Here the target is a reflectance at 589 nm of 22.9 %, within 1.0 %. There are 10 crystals of two elements to choose from. We work through them one at a time with r2SCAN+rVV10 in VASP 6.6.1. We start from known values. Earlier calculations give the band gap listed here for each candidate.

```
candidate          band gap (eV)
TiPt (CsCl type)           0.000
HgS (rock salt)            0.000
SnS (Cmcm)                 0.304
PbO2 (rutile)              0.000
GeH4 (P2_12_12_1)          6.345
ZrS2 (CdI2 type)           1.173
PbS (Cmcm)                 1.338
Sn2O3 (R-3)                2.606
PbO (Pbcm)                 2.398
AuCl3 (P2_1/c)             1.383
```

We use a rule from earlier results for crystals of two elements. A larger band gap usually comes with a lower reflectance at 589 nm. This guides the choice.

First up is TiPt, with a result of 36.4 %. The result is above the target. We move to PbO, with a larger band gap of 2.398 eV. Its result is 22.4 %. This crystal meets the target of 22.9 %. The search is complete.